Finding the share of Ta replaced by V at which Ta2O5 (C2/c) has the wanted volume per atom

The question for Ta2O5 (C2/c) is at which share of Ta replaced by V its volume per atom reaches 11.18 Å³, within 0.09 Å³. We answer it with PET-OMat-S+D3(BJ) calculations in UPET 0.3.1. The calculations can be done at 0, 25, 50, 75 and 100 % and at no other settings.

The first run, at 75 %, gives 10.88 Å³.

This is too low. A single run says nothing about which way the value moves, so we tried 50 % as well and got 11.19 Å³.

This result is inside the tolerance, so the search is complete.